This section determines, by calculation with HSE06@PBE in GPAW, the pressure that gives HfCd4SnO8 (P2/m) a band gap of 2.542 eV to within 0.010 eV. All calculations use structures relaxed beforehand with r2SCAN. At settings other than 0, 2.5, 5 and 7.5 GPa, no runs could be done.

The search begins at 0 GPa, where the result is 2.398 eV.

Since the search began at an end of the range and the result there is too low, only one side of the range is left to examine. The calculation at 5 GPa gives 2.514 eV.

The direction was correct, the step too small. Continuing to 7.5 GPa gives 2.567 eV.

Of the two neighbouring settings 5 GPa and 7.5 GPa, whose results bracket the target of 2.542 eV, neither lies within the tolerance. The best available value is 2.567 eV, obtained at 7.5 GPa. A linear interpolation places the target at about 6.3 GPa.